Runs with r2SCAN+D3(BJ) in GPAW determine at which thickness of a hydrogen-capped film with (110) faces the minimum direct gap of SiC (zinc blende) comes to 3.27 eV, within 0.04 eV. All calculations used structures relaxed earlier with PBEsol. The settings open to calculation are 4.6, 6.2, 7.7 and 9.2 Å, and no others.

First run at 9.2 Å: 2.43 eV. The result of the first run, made at an end of the range, is too low. Only settings on one side are left, and 6.2 Å comes next, giving 2.88 eV.

Right direction, too short a step. The next run, at 4.6 Å, gives 3.30 eV. That is close enough to the target, so the search stops here.